**Search over pressure for a set shear modulus of ZrGeO4 (I4_1/a)**

ZrGeO4 (I4_1/a): which pressure gives a shear modulus of 96.64 GPa, to within 0.40 GPa? Calculations with PET-OMAD-S in UPET should answer this. Only 0, 5, 10 and 15 GPa can be run, and nothing else is available.

Run 1, at 0 GPa, gives 89.52 GPa. A value below the target at the end of the range leaves only one direction open. The run with 10 GPa comes next and gives 96.75 GPa.

That meets the target of 96.64 GPa within tolerance. No further runs needed. The runs, interpolated, would give exactly 96.64 GPa at about 9.85 GPa.